Question: at which biaxial strain in the (0001) plane does Zn5TeSe2S2 (R3m) reach a volume per atom of 22.418 Å³, to within 0.040 Å³? The answer comes from PBEsol calculations run in VASP. Runs exist for -0.8, 0, +0.8 and +1.6 % and for no other settings.

We start at 0 %, which gives 22.174 Å³. So far the result is too low. We know that stretching a crystal usually gives it more volume, so the search moves to +1.6 %. That run gives 22.661 Å³. A straight line through the last two runs reaches the target at about +0.80 %. The nearest available setting is +0.8 %, which gives 22.415 Å³. That counts as a match for the target, and the search ends here after three runs.